# Matching a required effective electron mass within crystals of space group R3m that contain nitrogen

The search covers 8 crystals of space group R3m that contain nitrogen and seeks an effective electron mass of 0.329 mₑ, within 0.010 mₑ. The effective electron mass of each candidate is calculated separately with TPSS in VASP 6.6.1. The following table reports the band gap of each candidate from earlier calculations.

\begin{tabular}{lr}
\hline
candidate & band gap (eV) \\
\hline
HfSi4GeN8 & 1.58 \\
InBN2 & 0.65 \\
Si2GeN4 & 2.68 \\
YInN2 & 0.61 \\
Sc2AlGaN4 & 0.75 \\
Si4GePbN8 & 0.94 \\
AlBN2 & 3.18 \\
Sc2AlInN4 & 1.02 \\
\hline
\end{tabular}

The choice of candidates is guided by earlier results for crystals of space group R3m that contain nitrogen, in which a larger band gap mostly coincides with a larger effective electron mass. First, InBN2 is calculated, giving an effective electron mass of 0.136 mₑ. The result lies below the target. The search therefore moves to Si2GeN4, whose band gap is larger at 2.68 eV, and obtains 0.360 mₑ. Because the result is too high, HfSi4GeN8 is calculated next. Its band gap of 1.58 eV is smaller, and it yields 0.327 mₑ. This crystal fulfils the condition, which concludes the search.